Which of 10 crystals that contain bromine has an effective hole mass of 0.433 mₑ, within 0.050 mₑ? The effective hole mass is calculated with PBEsol in FLEUR MaX-R8.1 for one candidate at a time. Before these calculations, the structures were relaxed with another method, PBE. Earlier calculations provide the band gap for every candidate, as collected in the following table.

| candidate | structure | band gap (eV) |
|---|---|---|
| RbSrIBr2 | P4/mmm | 3.605 |
| CsPbBr2Cl | P4/mmm | 1.711 |
| In2BrCl | P4/mmm | 1.021 |
| RbGeIBr2 | P4/mmm | 0.386 |
| LiBr | rock salt | 4.743 |
| Tl3BrCl2 | P-6m2 | 2.076 |
| RbBr | rock salt | 4.061 |
| Li4Br3Cl | Pm-3m | 5.007 |
| Cs2Li2Br3Cl | P4mm | 3.959 |
| Tl3I2Br | P-6m2 | 1.896 |

The choice is guided by earlier results for crystals that contain bromine: in these, a larger band gap mostly comes with a larger effective hole mass.

First comes In2BrCl, with an effective hole mass of 0.253 mₑ. With the result below the target, CsPbBr2Cl is chosen for its larger band gap of 1.711 eV. It gives 0.183 mₑ. Contrary to the rule of thumb, CsPbBr2Cl moved the result away from the target. The band gap therefore does not decide everything, and the search continues. Since the result is too low, the next candidate has a larger band gap. This is Tl3BrCl2, at 2.076 eV, and it gives 0.444 mₑ. Since this is within the tolerance of the target value, this crystal is the one that was looked for, found after three runs.